### Tuning the ionisation energy of BP (single layer) through the share of B replaced by Al

Our aim is to find the share of B replaced by Al at which BP (single layer) has an ionisation energy of 5.49 eV, within 0.01 eV. To this end we carry out a series of r2SCAN calculations in VASP 6.6.1. All crystal structures had first been relaxed with PBEsol, and the calculations were then carried out on those structures. The calculations, however, can be carried out only at 0, 25, 50, 75 and 100 %, so any answer has to come from among these settings.

The search opens with a run at 100 %, which gives 5.55 eV.

A value that is too high at an end of the range tells us which way to go, since settings exist on one side only. The next step is 75 %, and this run gives 5.49 eV.

That falls within the tolerance, so no further runs are needed, and the search is complete after two runs.